We look for the thickness of a film with (001) faces at which the work function of TiSi2 (Fddd) reaches 4.148 eV, within 0.020 eV, and answer this with vdW-DF-cx calculations in VASP. All structures have already been relaxed with PBEsol, and we use them as they are. At present the workflow accepts just the settings 4.2, 8.5, 12.7 and 17 Å.

Our first run uses 17 Å and returns 3.767 eV. At the outermost setting the first run gives a value that is too low. The remaining candidates all lie on one side, and the next run, with 8.5 Å, gives 3.847 eV.

The last step goes the right way but not far enough, so we continue to 4.2 Å. It gives 4.136 eV. This is within the tolerance, so the search ends.